Goal of this workflow: a volume per atom of 24.68 Å³ (within 0.03 Å³) for AlIn4P5 (R3m), reached by adjusting the strain along [0001] under uniaxial stress. Each run is a PET-OMat-S+D3(BJ) calculation in UPET. Calculations are possible at -2, -1, 0, +1 and +2 %, and at no other settings.

At 0 %, the first calculation comes out at 24.42 Å³. The result so far is too low. Since stretching a crystal usually gives it more volume, the next run moves to +2 %, which gives 24.68 Å³. Since the value is within the tolerance, the workflow stops at this point.